**Exercise: choosing among crystals of three elements by extinction coefficient at 193 nm**

Which of these 10 crystals of three elements reaches an extinction coefficient at 193 nm of 0.49, within 0.08? Candidates are calculated singly with LAK in VASP 6.6.1.

Start from band gap, known for each candidate from earlier calculations.

| candidate | structure | band gap (eV) |
|---|---|---|
| MgSiO3 | Cmcm | 6.19 |
| Mg4Se3O | Pm-3m | 2.16 |
| Mg2PN3 | Cmc2_1 | 4.68 |
| Li2GaRh | F-43m | 0.00 |
| MgGeP2 | I-42d | 2.12 |
| Al8Pt5Ru3 | Pm-3m | 0.00 |
| SrTiO3 | cubic perovskite | 2.40 |
| Mg4SeO3 | Pm-3m | 4.24 |
| CdGeP2 | I-42d | 1.41 |
| NiIrGe2 | Pmc2_1 | 0.00 |

Guide: in earlier results for crystals of three elements, the extinction coefficient at 193 nm is mostly lower where the band gap is larger.

The search begins with Li2GaRh, giving 1.00.

This is too high, so a crystal with a larger band gap comes next: CdGeP2, with a band gap of 1.41 eV. It gives 2.43.

The value for CdGeP2 is further off than before, against the rule of thumb. Band gap is not all that matters, and the search continues. Since the value is too high, MgSiO3 follows, its band gap being larger at 6.19 eV. It yields 0.04.

The last two results, on a straight line, meet the target at a band gap of about 5.29 eV. Nearest among those left: Mg2PN3, 4.68 eV, giving 0.39.

A linear estimate places the target at about 4.25 eV in band gap. Of the remaining crystals, Mg4SeO3 (4.24 eV) is nearest. Result: 0.49.

This is the one looked for. It agrees with 0.49 within the tolerance.